Finding the share of Se replaced by Te that gives CaSe (rock salt) a wanted bulk modulus

At which share of Se replaced by Te does CaSe (rock salt) have a bulk modulus of 53 GPa, within 1 GPa? To find out, we run PBEsol calculations in VASP at several settings. Calculations are available only at 0, 25, 50, 75 and 100 %, so the answer has to be chosen from among these settings.

Starting at 75 %, the result is 43 GPa.

The result falls short of the target, and one run cannot tell us which way to go. A second run at 25 % gives 48 GPa.

We are closer but not yet there, so the next run goes further, to 0 %, and gives 52 GPa.

This is within the tolerance, so the search ends here after three runs.